# Search across crystals of space group Pm for a given mean nearest-neighbour distance

The aim is to find, among 8 crystals of space group Pm, one with a mean nearest-neighbour distance of 2.56 Å within 0.02 Å. Candidates are calculated one by one using PBEsol in VASP.

The mean atomic mass of each candidate is already known and is listed below.

| candidate | mean atomic mass (u) |
|---|---|
| Co2Ag2Si3Ge | 61.3 |
| TiCoNi2Si4 | 42.1 |
| Mg2CdCuO4 | 36.1 |
| La2ScAlO6 | 44.6 |
| ZrPdSiGe | 74.6 |
| ZrNiSiGe | 62.7 |
| ZnAl2GeN4 | 31.0 |
| TiSi5SnC5 | 30.6 |

The search draws on a trend seen in earlier results for crystals of space group Pm, where a higher mean atomic mass mostly comes with a larger mean nearest-neighbour distance.

The first candidate is TiCoNi2Si4, with a calculated mean nearest-neighbour distance of 2.34 Å. As the value falls short of the target, a crystal with a higher mean atomic mass is chosen next. This is Co2Ag2Si3Ge, at 61.3 u, and the result is 2.34 Å. Since the value is too low, ZrPdSiGe is tried next because of its higher mean atomic mass of 74.6 u. Its result is 2.57 Å. The value is close enough to 2.56 Å, so this is the crystal required.